The pressure giving C11F7 (C2/m) a volume per atom of 11.27 Å³ (within 0.10 Å³) is sought. Each run uses HSE06+D3 in VASP 6.6.1. Runs are available only at 0, 2, 4 and 8 GPa.

The first calculation, at 0 GPa, gives 12.65 Å³. The result is too high, and pressure lowers the volume per atom. That points to 4 GPa, which was run next and gives 10.66 Å³. Estimate by straight line: 2.8 GPa. Next run at 2 GPa: 11.32 Å³. The result is close enough to 11.27 Å³. Search ends.